## Crystals of space group P4/mmm: selecting by density

Target: a density of 2.80 g/cm³, within 0.30 g/cm³. Candidates: 15 crystals of space group P4/mmm. Method: PBE in VASP, one calculation at a time.

For each candidate the mean atomic mass is available in advance:

```
candidate,mean atomic mass (u)
Pb4TeSe3,149
CaAlBrCl3,42
LaTlCl4,81
CaInH,52
PdRu5Si,91
PrBiC,121
Be3Cd2S,47
TaPTe,113
LaHfF5,59
Al3C4,18
HfO2,70
Mg3CdS4,39
MgW7,164
Cd2S,86
La3YO2,90
```

Among crystals of space group P4/mmm, earlier results link the two properties. When the mean atomic mass is higher, the density is mostly higher. The choice follows this.

The search begins with Be3Cd2S, whose density is 4.33 g/cm³.

The result is above the target. So the next pick is Mg3CdS4, with a lower mean atomic mass of 39 u. It gives 3.48 g/cm³.

Since the result is too high, the next candidate has a lower mean atomic mass. This is Al3C4, with 18 u. Its result: 2.62 g/cm³.

That is close enough to 2.80 g/cm³. This crystal is the answer.